### Locating the biaxial strain in the (0001) plane that sets the volume per atom of AlBPN (R3m)

We sought the biaxial strain in the (0001) plane at which the volume per atom of AlBPN (R3m) reaches 11.623 Å³, within 0.030 Å³, using PBEsol calculations in VASP 6.6.1. Calculations are available only at -1, 0, +1 and +2 %.

The starting point was 0 %, which gave 11.443 Å³.

So far the result is too low. It is known that stretching a crystal usually gives it more volume. The search therefore moves to +2 %. There the value is 11.835 Å³.

Drawing a straight line through the last two results gives about +0.9 % for the target. The closest setting available, +1 %, gave 11.638 Å³.

This meets the tolerance. In total, the search required three runs.

The runs described in this section are listed below in the order of execution.

| strain (%) | volume per atom (Å³) |
|---|---|
| 0 | 11.443 |
| 2 | 11.835 |
| 1 | 11.638 |